The task is to find which of 16 films that contain tungsten has a surface energy of 1.517 J/m², within 0.100 J/m². The surface energy is calculated for one candidate at a time with PET-OMAD-S in UPET.

The mean nearest-neighbour distance of each candidate is known from earlier calculations and is listed below.

| candidate | crystal structure | film | mean nearest-neighbour distance (Å) |
|---|---|---|---|
| TaW2(100) | Fmmm | 6.4 Å | 2.64 |
| W6Mo(110) | C2/m | 8.7 Å | 2.62 |
| Ta3WMo2(010) | Amm2 | 4.8 Å | 2.56 |
| Sr2ZnWO6(010) | P2_1/c | 5.7 Å | 1.94 |
| WMo3Si8(010) | Immm | 11.8 Å | 2.55 |
| WSiO4(100) | Cmmm | 12.7 Å | 1.81 |
| WMoSi2Ge2(010) | Amm2 | 7.0 Å | 2.57 |
| WO3(100) | P4/ncc | 10.7 Å | 1.79 |
| VWSi2Ge2(110) | P4/mmm | 6.8 Å | 2.55 |
| VWC(100) | Pmn2_1 | 4.4 Å | 1.98 |
| Nb2WCN2(11-20) | P3m1 | 4.4 Å | 2.07 |
| ZrTiW2C4(010) | C2/m | 4.7 Å | 2.10 |
| WMo6(001) | C2/m | 10.4 Å | 2.59 |
| WSiGe(110) | I4mm | 11.5 Å | 2.56 |
| WMoO4(010) | Cmmm | 14.0 Å | 1.95 |
| WGe2(100) | I4/mmm | 6.6 Å | 2.64 |

The selection relies on a trend seen in earlier results for films that contain tungsten: a larger mean nearest-neighbour distance mostly accompanies a higher surface energy.

1. Sr2ZnWO6(010) is calculated first. Its surface energy is 0.933 J/m².
2. The result is too low. The next candidate therefore has a larger mean nearest-neighbour distance: ZrTiW2C4(010), at 2.10 Å, which gives 3.276 J/m².
3. Joining the two latest results by a straight line gives a mean nearest-neighbour distance of roughly 1.98 Å for the target. Among those left, VWC(100), with 1.98 Å, lies nearest. Its result is 3.593 J/m².
4. Against the rule of thumb, VWC(100) lies further from the target than the previous candidate. The mean nearest-neighbour distance is therefore not the only factor, and the search goes on. With the value too high, the next choice is WMoO4(010), whose mean nearest-neighbour distance of 1.95 Å is smaller. The calculation gives 1.491 J/m².

This meets the target within the tolerance, and the crystal sought is thus identified.